One of 9 crystals that contain tantalum is to be found whose formation energy is -2.39 eV/atom, to within 0.09 eV/atom. PBE calculations in the unnamed code treat one candidate at a time.

Each candidate's mean atomic mass, known in advance, is given below.

```
candidate     structure  mean atomic mass (u)
HfTi2Ta2NbN6       Pmm2                 67.76
Ta4AsP3              C2                111.46
Li2Ta2PbO7       I4/mmm                 57.91
TaMo5N6              Cm                 62.06
Ca2TaBiO6          I4/m                 56.61
Ta2Si3Ge           F222                 86.46
Ta2C              P-31m                124.64
TaNb2N3           P-6m2                 68.13
Ta4SiC3           Pm-3m                 98.49
```

Since earlier results for crystals that contain tantalum mostly pair a higher mean atomic mass with a higher formation energy, the search is guided by the mean atomic mass.

First candidate: Ta2C, with -0.61 eV/atom. Since the value is too high, the next candidate has a lower mean atomic mass: TaNb2N3, with 68.13 u. Result: -1.14 eV/atom. The result is above the target. A lower mean atomic mass is needed, so Ca2TaBiO6 (56.61 u) comes next and gives -2.43 eV/atom. This matches the target of -2.39 eV/atom, so this crystal is the one sought. The search ends after three runs.